The minimum direct gap of WMoO6 (P2_1) is to be brought to 1.26 eV, within 0.01 eV, by choosing the strain along [100] under uniaxial stress. PBEsol calculations in Quantum ESPRESSO 7.5 are used. Calculations are available only at 0, +1, +2 and +3 %.

The search starts at +2 %. This gives 1.23 eV. The result is too low. A second run at +3 % shows the direction. It gives 1.19 eV. By a linear estimate, the target lies at about +1.2 %. The run is made at +1 %, the nearest possible setting. It yields 1.24 eV. A linear estimate from the last two runs puts the target near +0.2 %. The closest setting is 0 %, which gives 1.27 eV. This is within the tolerance, and the search ended.